Aim: find the pressure at which the lattice parameter b of Co2PdRuSi8 (Pmmm) reaches 5.739 Å, within 0.006 Å. Calculations with r2SCAN in the unnamed code answer this. The available settings are 0, 4, 8, 12 and 16 GPa. No other setting can be run.

Run 1 is at 0 GPa. It gives 5.855 Å.

The value is too high. We know that pressure usually shortens the lattice parameters. So we move to 8 GPa. The result is 5.791 Å.

A linear estimate from the last two runs gives about 14.5 GPa. The run is made at 16 GPa, the nearest setting. Result: 5.737 Å.

This is within the tolerance. The search ends.